In this part we want to find the shear strain between [100] and [001] at which the mean nearest-neighbour distance of YbNi2SiGe (I4mm) reaches 2.4153 Å, within 0.0020 Å. To answer this we ran calculations with PET-OMat-S in UPET 0.3.1. The calculations could be done at 0, +2.25, +4.5 and +6.75 % only.

We started at +4.5 % and got 2.4261 Å. This is higher than we want, and we need a second point to see which way to go. At 0 % we get 2.4490 Å. Drawing a straight line through the last two results puts the target near +6.6 %, so we ran the closest available setting, +6.75 %, and got 2.4145 Å. That is within the tolerance, so the search stops here.